I look among 9 crystals of space group R3m for one with a longitudinal speed of sound of 5.85 km/s within 0.10 km/s, calculating each candidate in turn with PET-MAD-S 1.6 in UPET.

The mean nearest-neighbour distance of each candidate is known from earlier calculations and is listed below.

| candidate | mean nearest-neighbour distance (Å) |
|---|---|
| Al2SbAs | 2.5238 |
| Sn4Te3SeS4 | 2.6946 |
| Re3MoTe4S4 | 2.4920 |
| Ge5Pb3 | 2.6286 |
| MgZn4SeS4 | 2.3574 |
| HgZnTe2 | 2.6960 |
| ZrHf4CN4 | 2.2690 |
| Ge3SnPb4 | 2.7477 |
| TiNbGeC | 2.2975 |

Among crystals of space group R3m, those with a larger mean nearest-neighbour distance have mostly shown a lower longitudinal speed of sound in earlier results. I relied on this when selecting candidates.

MgZn4SeS4 comes first, and its longitudinal speed of sound is 5.23 km/s.

Since the value is below the target, I choose ZrHf4CN4, whose mean nearest-neighbour distance is smaller at 2.2690 Å. Its result is 5.80 km/s.

It matches the target of 5.85 km/s, so the search ends with this crystal.